Goal: find among 13 crystals that contain indium one with a volume per atom of 27.14 Å³ within 0.70 Å³. Candidates are calculated one after another using PBE+D4 in CP2K 2026.2. The table lists the mean atomic mass of all candidates, known beforehand.

| candidate | structure | mean atomic mass (u) |
|---|---|---|
| AlIn2Sb2P | P3m1 | 88.5 |
| Al3Ga2InAs6 | Cm | 65.4 |
| Al2InAs3 | P3m1 | 65.6 |
| GaInAs2 | P-4m2 | 83.6 |
| GaInSe2 | P-6m2 | 85.6 |
| GaIn4Sb5 | Imm2 | 113.8 |
| GaInO2 | P6_3/mmc | 54.1 |
| Ga2In4Sb3As3 | Amm2 | 99.1 |
| Al2In2SbAs2P | Pmm2 | 73.3 |
| InCuO2 | R-3m | 52.6 |
| In2Cd | I4/mmm | 114.0 |
| In2SbAs | P3m1 | 106.6 |
| GaIn7As8 | Pm | 92.1 |

Among crystals that contain indium, a higher mean atomic mass mostly goes with a larger volume per atom. This is known from earlier results. The search uses it to pick candidates.

First: AlIn2Sb2P. Result: 29.86 Å³. That is too high. Next comes a crystal with a lower mean atomic mass: Al2In2SbAs2P, at 73.3 u. It gives 26.33 Å³. Linear estimate: mean atomic mass about 76.8 u. Closest left: GaInAs2, at 83.6 u. Value: 25.82 Å³. The rule of thumb fails for GaInAs2. Other factors besides the mean atomic mass matter. The search continues. Being too low, the result points towards a higher mean atomic mass, so GaInSe2 is tried next. Its mean atomic mass is 85.6 u, and it yields 26.80 Å³. This is the crystal the search was for. The search ends.